A Fermi velocity of 7.9 ×10⁵ m/s, to within 0.2 ×10⁵ m/s, is sought among 8 crystals with the rock-salt structure. One candidate at a time is calculated with LDA in ABINIT 10.8.3. All crystal structures had first been relaxed with PBE before the values were calculated. For each candidate, the mean atomic mass is available in advance, as shown below.

| candidate | mean atomic mass (u) |
|---|---|
| NbC | 52.5 |
| GaP | 50.3 |
| SiC | 20.0 |
| CrN | 33.0 |
| TaC | 96.5 |
| ZrC | 51.6 |
| HfN | 96.2 |
| TiC | 29.9 |

In earlier results for crystals with the rock-salt structure, the mean atomic mass and the Fermi velocity mostly rise together: a higher mean atomic mass is accompanied by a higher Fermi velocity. The choice of candidates follows this trend.

1. The search is begun with TiC, for which 5.5 ×10⁵ m/s is obtained.
2. The value falls short of the target. Next, NbC is chosen for its higher mean atomic mass (52.5 u), and 8.0 ×10⁵ m/s is obtained.

The search is ended here, since this crystal is the one sought. It was found after two runs.